Using UPET at the PET-OMat-S level, we search for the pressure at which Ta5MoC6 (C2/m) attains a lattice parameter b of 3.1490 Å, to within 0.0030 Å. Runs are available exclusively at 0, 5, 10 and 20 GPa, and no intermediate settings were examined.

A first run is performed at 5 GPa and gives 3.1435 Å. The present value is too low. Because pressure usually shortens the lattice parameters, the appropriate next setting is 0 GPa, and this yields 3.1589 Å. Although the results for the adjacent settings 0 GPa and 5 GPa enclose the target of 3.1490 Å, neither is sufficiently close. The search therefore ends without a match, the best result being 3.1435 Å for 5 GPa. Interpolating linearly gives an estimate of roughly 3.2 GPa.